# The band gap of AlBN2 (P3m1) as a function of thickness of a film with (11-20) faces

At which thickness of a film with (11-20) faces does AlBN2 (P3m1) reach a band gap of 2.485 eV, within 0.040 eV? We answer this with vdW-DF calculations in SIESTA 5.4.2. The structures had been relaxed beforehand with PBE. The available settings are 4.3, 5.7, 7.2 and 8.6 Å, and runs are limited to these.

We start at 4.3 Å and obtain 1.895 eV. Since the opening run used a limiting setting and its value was too low, only one side is left to try. Running 7.2 Å next gives 2.491 eV. That is close enough to the target of 2.485 eV, and the search stops here.